Among 10 crystals that contain lithium, the one with a band gap of 1.98 eV, within 0.20 eV, is sought. The band gap is calculated for one candidate at a time with r2SCAN in GPAW 26.7.0. The crystal structures were relaxed beforehand with PBEsol. The mean atomic mass of each candidate is already known and is listed in the following table.

| candidate | structure | mean atomic mass (u) |
|---|---|---|
| BaLiGaP2 | I-4m2 | 55 |
| LiCu | P4/mmm | 35 |
| LiCuBr2 | Pmn2_1 | 58 |
| LiIn2Pt | Heusler | 108 |
| LiPb | CsCl type | 107 |
| LiAg2Bi | Heusler | 108 |
| Li2TaNbO6 | R-3 | 38 |
| LiGaSeS | Pmn2_1 | 47 |
| Li3AlGaInO6 | Cm | 27 |
| Li2WO4 | spinel | 37 |

In earlier results for crystals that contain lithium, the mean atomic mass and the band gap mostly change in opposite directions. This relation, limited to crystals that contain lithium, served as a guide in the search.

Starting with Li3AlGaInO6, a value of 4.05 eV is obtained. This result is too high, so a crystal with a higher mean atomic mass is taken next: LiCuBr2, with a mean atomic mass of 58 u. It gives 1.90 eV. As this value lies within the tolerance of the target, the search among the crystals was concluded with this candidate.